The aim of this part of the work was to locate the biaxial strain in the (100) plane for which the mean nearest-neighbour distance of Ti2N (I4_1/amd) equals 2.0166 Å within a tolerance of 0.0007 Å. The calculations were carried out with PBEsol in VASP 6.6.1. Since runs are possible only at -1.5, -1, -0.5 and 0 %, the answer is restricted to these values.

The search started from -1 %, which gives a value of 2.0210 Å. It is known that stretching a crystal usually moves its atoms apart. As the current result was too high, this pointed to -1.5 % as the next setting, and the run there gave 2.0162 Å.

This is close enough to the target of 2.0166 Å to fall within the tolerance, which ended the search. An interpolation between the calculated points places the exact value of 2.0166 Å at approximately -1.458 %.